For Rb2KInF6 (Fm-3m), the mean nearest-neighbour distance is to be brought to 2.3491 Å, within 0.0007 Å, by choosing the biaxial strain in the (001) plane. Calculations with r2SCAN in VASP 6.6.1 at different settings settle the question. Calculations are available only at 0, +1.2, +2.4 and +3.6 %, so the answer has to be chosen from among these settings.

We begin at +1.2 % and obtain 2.3532 Å. We know that stretching a crystal usually moves its atoms apart. With the value so far too high, this tells us to continue with 0 %, and that run yields 2.3487 Å. This meets the target of 2.3491 Å within the tolerance, which ends the search. By interpolation between the runs, the exact target of 2.3491 Å corresponds to about +0.11 %.